Using PBE+D3(BJ) in VASP, we look for the biaxial strain in the (001) plane at which ZnHgI4 (P-4m2) has a density of 5.719 g/cm³, give or take 0.010 g/cm³. The workflow supports runs at -2.4, -1.2, 0, +1.2 and +2.4 % and at no other settings.

We start at 0 %, which gives 5.666 g/cm³.

So far the result is too low. We know that stretching a crystal usually lowers its density, and that points the search toward -1.2 %. The run with -1.2 % gave 5.720 g/cm³.

This is close enough to the target of 5.719 g/cm³, and the search ends after two runs.